To find the biaxial strain in the (110) plane at which SrCaRu2O6 (I-42m) had a maximum atomic spin moment of 0.87 μB, within 0.03 μB, a series of PBEsol calculations was run in VASP 6.6.1. Runs could be performed only at -2, -1, 0, +1 and +2 %.

The first run, at 0 %, gave 1.06 μB. The value lay above the target, but one run did not indicate the direction of change. A second run at +1 % gave 1.14 μB.

A linear estimate from the last two runs put the target at about -2.4 %, so the next run was made at the nearest available setting, -2 %. It gave 0.57 μB. The runs at -2 % and 0 % lay on either side of the target, so -1 % was tried next. The result was 0.87 μB. The search was therefore finished, having reached 0.87 μB within the tolerance.